**Identifying, among crystals of space group I-42m, a crystal with the required maximum zone-centre phonon frequency without LO shift**

The question is which of 12 crystals of space group I-42m has a maximum zone-centre phonon frequency without LO shift of 825.3 cm⁻¹, to within 20.0 cm⁻¹. The maximum zone-centre phonon frequency without LO shift is calculated for one candidate at a time with SevenNet 0.13.0 at the SevenNet-l3i5+D3(BJ) level. Each candidate's mean atomic mass is known from the outset and appears in the table that follows.

```
candidate,mean atomic mass (u)
LuY2ScO6,49
ScAl2BiO6,40
CdCu2GeSe4,79
NaLaTi2O6,35
NaLaPb2O6,67
LuScIn2O6,55
NaLaZr2O6,44
CdAg2GeSe4,90
NaLaSn2O6,50
CdAu2GeSe4,112
YScAl2O6,28
Li2CdGeSe4,64
```

Which candidate to try is decided with reference to crystals of space group I-42m, for which earlier work shows that a higher mean atomic mass is mostly accompanied by a lower maximum zone-centre phonon frequency without LO shift. Starting with ScAl2BiO6, one obtains a maximum zone-centre phonon frequency without LO shift of 755.0 cm⁻¹. Being too low, the result points towards a lower mean atomic mass. The choice falls on NaLaTi2O6 (35 u), which gives 813.0 cm⁻¹. This is the crystal that was sought, and the search ends after two runs.